**Dependence of the mean nearest-neighbour distance of W2Mo (C2/m) on the thickness of a film with (100) faces**

This section describes how I searched for the thickness of a film with (100) faces at which the mean nearest-neighbour distance of W2Mo (C2/m) equals 2.661 Å within 0.003 Å, with calculations at the PET-OMat-S level in UPET 0.3.1. Only 4.8, 9.5, 14.3 and 19.1 Å can be used as settings.

The first run, at 14.3 Å, gives 2.695 Å. Because the result is too high and a single point gives no direction, the next run was at 9.5 Å. It yields 2.661 Å. That is close enough to the target of 2.661 Å, and no further runs were needed.